# Picking one of the crystals of space group P-6m2 that contain tin by its mean nearest-neighbour distance

This section searches 12 crystals of space group P-6m2 that contain tin for one with a mean nearest-neighbour distance of 2.650 Å. A deviation of 0.020 Å is allowed. Each candidate is calculated separately with PBE in VASP. Each candidate has a known mean atomic mass. These values are given below.

| candidate | mean atomic mass (u) |
|---|---|
| Mn3Cu3Sn2 | 74.1 |
| Cs4SnPCl3 | 87.5 |
| Mn6GaSn | 64.8 |
| Al2AgSn2Sb | 86.8 |
| Mn2CoCuGeSn | 70.6 |
| Fe3Mo3Sn2 | 86.6 |
| YRu3SiSn | 89.8 |
| La2SnS2N2 | 69.8 |
| Mn6AlSn | 59.4 |
| Pt4Si3Sn3 | 122.1 |
| Mn6InSn | 70.4 |
| GeSnO4 | 42.6 |

Earlier results for crystals of space group P-6m2 that contain tin show a trend. Those with a higher mean atomic mass mostly have a larger mean nearest-neighbour distance. We use this to guide the choice.

First, Cs4SnPCl3 is calculated. The result is 3.324 Å. This result is too high. So the next candidate should have a lower mean atomic mass. I chose GeSnO4, with a mean atomic mass of 42.6 u. It gives 1.798 Å. A straight line through the last two results puts the target at a mean atomic mass of about 67.7 u. Of the remaining candidates, La2SnS2N2 comes nearest, with 69.8 u. It gives 2.528 Å. Following a linear estimate, the target should lie at a mean atomic mass of about 74.3 u. No remaining crystal is closer to this than Mn3Cu3Sn2, at 74.1 u. Its result is 2.639 Å. The result lies within the tolerance. This crystal is the answer, found after four runs.